**Effective electron mass among sheets that contain antimony**

The task is to find a crystal with an effective electron mass of 0.185 mₑ, within 0.010 mₑ, among 12 sheets that contain antimony. The effective electron mass of each candidate is computed separately with rev-vdW-DF2 in VASP.

The minimum direct gap of each candidate is known from earlier calculations and is listed below.

| candidate | form | minimum direct gap (eV) |
|---|---|---|
| GaSb3Te2SeS3 | single layer | 0.579 |
| Sb2Se3 | 2 layers | 0.846 |
| BiSb5Te9 | 2 layers | 0.440 |
| Sn2BiSb3Te8 | single layer | 0.858 |
| LiSbO2 | single layer | 2.726 |
| Sb2S2O | single layer | 1.787 |
| BiSb3Te6 | single layer | 0.950 |
| In2SbCl | single layer | 1.119 |
| GeBiSbTe4 | 2 layers | 0.491 |
| Sn2SbS2I3 | single layer | 1.207 |
| BiSbTeSe2 | single layer | 1.201 |
| Bi3SbTe6 | single layer | 1.126 |

In earlier results for sheets that contain antimony, crystals with a larger minimum direct gap mostly have a larger effective electron mass. This rule, which applies to sheets that contain antimony, directs the search. For Sn2SbS2I3, the first candidate, the calculation gives 0.302 mₑ. The result exceeds the target. We therefore choose Sb2Se3, whose minimum direct gap is smaller (0.846 eV), and obtain 0.187 mₑ. The search therefore ends with this crystal.